# Search over biaxial strain in the (100) plane for the minimum optical phonon frequency of CuBSe2 (I-42d)

The question was at which biaxial strain in the (100) plane the minimum optical phonon frequency of CuBSe2 (I-42d) reached 66.76 cm⁻¹, within 0.70 cm⁻¹. It was answered with HSE06 calculations in the unnamed plane-wave code. Runs were available for -4.5, -3, -1.5 and 0 %, and only for these.

The search began at 0 %, which gave 74.60 cm⁻¹.

The value from the first run was too high. That run had used an extreme setting, so all remaining settings lay on one side of it, and -3 % came next, giving 66.35 cm⁻¹.

This lay close enough to 66.76 cm⁻¹, and the search was ended after two runs.

An interpolation between the runs placed exactly 66.76 cm⁻¹ near -2.85 %.